Of 11 crystals that contain aluminium, I want the one whose effective electron mass is 1.32 mₑ, within 0.05 mₑ. Calculations with PBEsol in GPAW 26.7.0 are done for one candidate at a time.

The following table shows the minimum direct gap of the candidates, as obtained in earlier calculations.

| candidate | structure | minimum direct gap (eV) |
|---|---|---|
| Al3GaSb3As | Cm | 0.41 |
| AlGa3In2P6 | Cm | 1.18 |
| Al2S3 | R-3c | 2.68 |
| BaAlBO3F2 | P-62c | 6.42 |
| LaTiAlSnO6 | F-43m | 2.11 |
| Al2HgS4 | spinel | 1.40 |
| TaAl3O7 | C222_1 | 2.97 |
| LaYAl2O6 | R32 | 4.59 |
| Al2In3As2P3 | Cm | 0.91 |
| MgAl2Se4 | spinel | 1.77 |
| AlGaAg2Te4 | Pc | 0.56 |

Among crystals that contain aluminium, the minimum direct gap and the effective electron mass have mostly risen together in earlier results: where the minimum direct gap is larger, the effective electron mass is usually larger. The search uses this as a guide.

The calculation for MgAl2Se4, the first candidate, gives 0.36 mₑ.

Too low, so I pick LaYAl2O6, whose minimum direct gap is larger at 4.59 eV. Its result is 1.30 mₑ.

So this is the crystal that fits the target of 1.32 mₑ. The search ends after two runs.